For MnCo3 (P4/mmm), the biaxial strain in the (001) plane is sought that brings the maximum atomic spin moment to 2.96 μB, within 0.01 μB, using PBE calculations in FLEUR. The geometries used here were relaxed with PBEsol in an earlier step. No setting other than -2, -1, 0, +1 and +2 % can be run.

The first run, at -1 %, gives 2.92 μB.
The value lies below the target. With one point the direction is unknown, so a second run follows at -2 %, giving 2.89 μB.
The linear estimate from the last two runs is about +0.3 %. The closest setting available is 0 %, which gives 2.94 μB.
By a linear estimate the target lies at about +0.8 %. The run at +1 %, the nearest setting, gives 2.96 μB.
This is within the tolerance, so the search ends.

All runs described above are listed below in the order they were made.

| strain (%) | max. spin moment of an atom (μB) |
|---|---|
| -1 | 2.92 |
| -2 | 2.89 |
| 0 | 2.94 |
| 1 | 2.96 |